Entropy at 298 K of LiF (rock salt) as a function of pressure

Runs with PBE in Quantum ESPRESSO are used to find the pressure at which LiF (rock salt) reaches an entropy at 298 K of 13.0 J/(K·mol of atoms). A deviation of up to 0.3 J/(K·mol of atoms) is accepted. The settings available for runs are 0, 5, 10, 15 and 20 GPa, and no others.

A run at 15 GPa comes first. It gives 14.1 J/(K·mol of atoms).

The value is above the target. The direction is not yet known, so a second run follows at 20 GPa. It gives 13.1 J/(K·mol of atoms).

This is within the tolerance of the target, 13.0 J/(K·mol of atoms). The search ends here, after two runs.